Looking for a target density among crystals of space group Pm

Goal: among 15 crystals of space group Pm, find one whose density is 7.31 g/cm³, allowing 0.30 g/cm³ either way. We run PBEsol in VASP for one candidate at a time.

We already have the mean atomic mass for each candidate, so we list it here:

| candidate | mean atomic mass (u) |
|---|---|
| Sc2V2AlGaAs2 | 54.8 |
| AlGa2BP4 | 37.6 |
| MgZn2GeO4 | 36.5 |
| Mg3Zn5Cd2Te10 | 95.0 |
| AgPd | 107.1 |
| AlGa2InSb3P | 84.7 |
| TaWTe3Se | 137.8 |
| Ti3CrCN3 | 31.2 |
| VNi2Pt3SiGe2 | 103.0 |
| Ni3PdSi2Sn2 | 72.0 |
| TiNi2PdGe4 | 70.3 |
| HfGe3O8 | 43.7 |
| LiScNbBiO6 | 45.0 |
| Al2GaIn2As3P2 | 64.0 |
| Ge4TeSeS2 | 70.2 |

For crystals of space group Pm, earlier results suggest that the mean atomic mass and the density tend to rise together: a higher mean atomic mass mostly means a higher density. That guides which candidate to try. Starting with TiNi2PdGe4, we get 7.87 g/cm³. That is too high, so we pick a crystal with a lower mean atomic mass next: Al2GaIn2As3P2, whose mean atomic mass is 64.0 u. It gives 4.47 g/cm³. The result is below the target, so we move to a higher mean atomic mass and try Ge4TeSeS2, at 70.2 u. It gives 5.19 g/cm³. After three runs, the search ends without a hit. The results and the search rule point to a mean atomic mass between 70.2 u and 70.3 u for the crystal we are after, and no candidate left on the list sits there. Closest result: TiNi2PdGe4, with 7.87 g/cm³.